### Candidates from crystals that contain niobium with a required maximum zone-centre phonon frequency without LO shift

Among 10 crystals that contain niobium, one with a maximum zone-centre phonon frequency without LO shift of 755.69 cm⁻¹ (tolerance 20.00 cm⁻¹) is sought. Candidates are calculated one after the other with HSE06 in the unnamed code. Previous calculations have established the mean nearest-neighbour distance of each candidate. These values are collected here.

```
candidate  structure  mean nearest-neighbour distance (Å)
Nb5WMo4       P4/mmm                               2.7731
Sc2TaNbO8         P2                               1.9431
Ti7NbC4          R3m                               2.0876
TaNb2Mo3      P4/mmm                               2.7730
Nb2Al3Pt    P6_3/mmc                               2.6144
NbAl5Rh4      P4/mmm                               2.5892
Nb2Al3Ni    P6_3/mmc                               2.5604
Nb2NiSi2        Immm                               2.4070
Nb3Co2Cu      P4/mmm                               2.6442
NbTe       NiAs type                               2.7913
```

In earlier results for crystals that contain niobium, crystals with a larger mean nearest-neighbour distance were mostly found to have a lower maximum zone-centre phonon frequency without LO shift. This is taken into account when selecting the next candidate.

The search begins with Nb2Al3Ni. Its calculated maximum zone-centre phonon frequency without LO shift is 539.83 cm⁻¹.

To bring the value up, we go to a smaller mean nearest-neighbour distance. The candidate Nb2NiSi2, at 2.4070 Å, gives 493.90 cm⁻¹.

Contrary to the rule of thumb, Nb2NiSi2 lies further from the target than before. So the mean nearest-neighbour distance does not decide alone, and we go on. To bring the value up, we go to a smaller mean nearest-neighbour distance. The candidate Ti7NbC4, at 2.0876 Å, gives 750.33 cm⁻¹.

It matches the target of 755.69 cm⁻¹ within the tolerance, and the search stops after three runs.